**The ionisation energy across sheets that contain sulfur: finding a match**

In this exercise we look among 11 sheets that contain sulfur for one with an ionisation energy of 6.14 eV, within 0.03 eV. The ionisation energy is calculated for one candidate at a time with vdW-DF-cx in SIESTA. The table below lists the band gap of every candidate, taken from earlier calculations.

```
candidate                   form  band gap (eV)
ZrHf2S6             single layer            1.1
WMoS4               single layer            1.8
HfTiS4              single layer            0.6
MoS2       turned 180°, S over S            1.6
HfS2                    4 layers            1.0
ZrSn2S6             single layer            0.8
Ge2SeS                  2 layers            1.1
HfSnS4              single layer            0.1
Sc2Ge2S5                2 layers            1.0
ZrTi2S6             single layer            0.3
PtSnS4                  2 layers            1.2
```

For sheets that contain sulfur, earlier results suggest that a larger band gap mostly goes with a lower ionisation energy. This trend helps us decide which candidate to try next.

1. The first candidate is ZrSn2S6, and the calculation gives 6.66 eV.
2. Too high. A crystal with a larger band gap should bring us closer, so we try PtSnS4 with 1.2 eV, which gives 6.14 eV.

This is the crystal we wanted, found after two runs.